We seek the share of Ge replaced by C at which the lattice parameter a of Si4Ge3Sn (P3m1) reaches 6.6929 Å within 0.0600 Å, using calculations with PBE in the unnamed code. Calculations are available only at 0, 33.3, 66.7, 83.3 and 100 %.

We start at 83.3 %, which gives 6.1339 Å.

This falls short of the target, and a single point does not show which way to move. A run at 33.3 % gives 6.6548 Å.

This is within tolerance of the target, and the search ends.